The task is to find one of 8 crystals of space group Amm2 that contain nitrogen whose band gap is 2.914 eV, within 0.080 eV. The band gap is obtained from calculations with HSE06@PBE in GPAW, made for a single candidate at a time. It should be said that the structures were not relaxed in these calculations but had been relaxed beforehand with PBEsol.

The mean atomic mass is already known for every candidate and is listed in the table below.

```
candidate   mean atomic mass (u)
SnH5CN2Cl3                  22.5
Ga3InN4                     47.5
Ga2B2PN3                    29.3
AlB3N4                      14.4
Li4PC2N3                    12.5
Ga3AlN4                     36.5
SnH5CI3N2                   45.4
SrCa3Zn2N4                  39.5
```

Earlier results for crystals of space group Amm2 that contain nitrogen show that those with a higher mean atomic mass mostly have a smaller band gap. This guides the choice among the candidates. Taking SnH5CI3N2 as the first candidate, we obtain a band gap of 0.901 eV. To raise the result, a crystal with a lower mean atomic mass is chosen, namely SnH5CN2Cl3 at 22.5 u, and it yields 2.326 eV. A straight line through the last two results puts the target at a mean atomic mass of about 13.1 u. Of the candidates left, Li4PC2N3 comes nearest, with 12.5 u, and it gives 2.966 eV. This is the crystal that was sought, and the search ends here.